### Adjusting the volume per atom of La2TiFeS6 (Fm-3m) by pressure

We want to find the pressure at which the volume per atom of La2TiFeS6 (Fm-3m) comes to 18.474 Å³, to within 0.050 Å³, and use PBEsol calculations in the unnamed code for this purpose. It is worth keeping in mind that the runs are limited to a fixed set of settings, namely 0, 1.5, 3, 4.5 and 6 GPa.

We start at 0 GPa and obtain 18.723 Å³. Our current result is too high. We know from physics that pressure lowers the volume per atom. This points to 1.5 GPa as the next setting, and the calculation gives 18.469 Å³. The result therefore meets the target of 18.474 Å³ within the tolerance, and we end the search.